**Adjusting the share of Ag replaced by Na to set the effective electron mass of Ag2GeS3 (Cmc2_1)**

For Ag2GeS3 (Cmc2_1), the goal is an effective electron mass of 0.371 mₑ within 0.010 mₑ, and r2SCAN calculations in GPAW are used to find the share of Ag replaced by Na that achieves it. Because the runs could be performed only at 0, 25, 50 and 75 %, the search for the wanted value is restricted to these settings.

The first run, at 0 %, gives 0.172 mₑ. With the first run at a limit of the range and its value too low, the search could move in one direction only. It turned next to 50 %, and the result was 0.317 mₑ. The straight line through the two latest points crosses the target at about 69 %, and the nearest available setting, 75 %, yields 0.377 mₑ. This lies within the tolerance, so the search ends here.

Taken together, the runs form the sequence shown in the table below, from first to last.

| share replaced (%) | electron mass (mₑ) |
|---|---|
| 0 | 0.172 |
| 50 | 0.317 |
| 75 | 0.377 |